### Which of the crystals of two elements has the required formation energy

Given 16 crystals of two elements, we look for one whose formation energy equals -3.11 eV/atom within 0.06 eV/atom, calculating candidates one by one with PBEsol in CP2K 2026.2. The table lists the volume per atom of every candidate, taken from earlier calculations.

```
candidate            volume per atom (Å³)
Si5Ge3 (R3m)                       21.456
SiPb2 (Imm2)                       33.893
LiHf2 (I4/mmm)                     20.822
TiO2 (P4_2/mnm)                    10.398
InSn (NiAs type)                   29.408
TiS2 (rutile)                      19.051
MgAg2 (cubic Laves)                19.277
HfSi (Cmmm)                        17.169
Mg3P2 (P-3m1)                      19.870
AuSn (R-3m)                        23.182
RhRu (P-3m1)                       13.534
V3Re (P4/mmm)                      13.229
PbTe (rock salt)                   34.821
V3Pt (Pm-3n)                       13.440
WSe3 (P4/mbm)                      36.387
PbSb (P4/mmm)                      32.242
```

In earlier results for crystals of two elements, crystals with a larger volume per atom mostly have a higher formation energy. This rule, which applies to crystals of two elements, directs the search.

1. For PbTe, the first candidate, the calculation gives -0.49 eV/atom.
2. The value exceeds the target, so the choice moves to a smaller volume per atom. TiO2 (10.398 Å³) gives -3.12 eV/atom.

This is the required crystal. The search took two runs.